**Search among crystals that contain nitrogen for a given effective hole mass**

The task is to find, among 9 crystals that contain nitrogen, one with an effective hole mass of 2.134 mₑ to within 0.010 mₑ. Candidates are calculated one by one with LDA in ABINIT 10.8.3. Structural relaxation had been carried out earlier with PBEsol. For each candidate, the band gap has already been calculated. The values are as follows.

| candidate | band gap (eV) |
|---|---|
| InBN2 (P-4m2) | 0.89 |
| GaAlN2 (I-42d) | 2.94 |
| B4PN3 (P-43m) | 1.64 |
| B4P3N (P-43m) | 0.56 |
| YAl2InN4 (P3m1) | 1.38 |
| ScAl2InN4 (P3m1) | 1.62 |
| Cs2LiIrC6N6 (Fm-3m) | 5.10 |
| BN (zinc blende) | 4.43 |
| Ga3P2N (Cmc2_1) | 1.52 |

For crystals that contain nitrogen, earlier calculations indicate that the effective hole mass is mostly larger where the band gap is larger. The selection of candidates follows this trend.

The first calculation, for B4P3N, yields 0.275 mₑ. The result falls short of the target. The next candidate is therefore Cs2LiIrC6N6, whose band gap is larger at 5.10 eV, and it yields 2.137 mₑ. This crystal meets the target within the tolerance and is the one sought, found after two runs.